We want a crystal with a mean nearest-neighbour distance of 2.3819 Å, give or take 0.0200 Å, from a set of 9 crystals that contain platinum. Each candidate gets its own SCAN+rVV10 calculation in VASP 6.6.1.

The table below gives the mean atomic mass of each candidate, which is known beforehand.

| candidate | mean atomic mass (u) |
|---|---|
| FeNiPt2 (P2/m) | 126 |
| BaPt (NiAs type) | 166 |
| HgPtS2 (P3m1) | 115 |
| MgPt2W (P4/mmm) | 150 |
| CoPt (P4/mmm) | 127 |
| MgTaPt2 (P4/mmm) | 149 |
| Pt3Ir (P4/mmm) | 194 |
| Pt3Te4Se2 (R3) | 139 |
| PtO2 (CdI2 type) | 76 |

Among crystals that contain platinum, a higher mean atomic mass has mostly gone with a larger mean nearest-neighbour distance in earlier results. That guides the choice here.

First up is BaPt, with a mean nearest-neighbour distance of 2.9358 Å. Since the result is too high, we turn to HgPtS2, which has a lower mean atomic mass (115 u). It gives 2.6166 Å. Drawing a straight line through the last two results, the target should lie near a mean atomic mass of 78 u. The closest remaining candidate is PtO2 (76 u), which gave 2.0251 Å. The search stops here without a match. Going by the results so far and the rule behind the search, the crystal we want should have a mean atomic mass between 76 u and 115 u, but none of the untried candidates falls in that range. The closest result was for HgPtS2, at 2.6166 Å.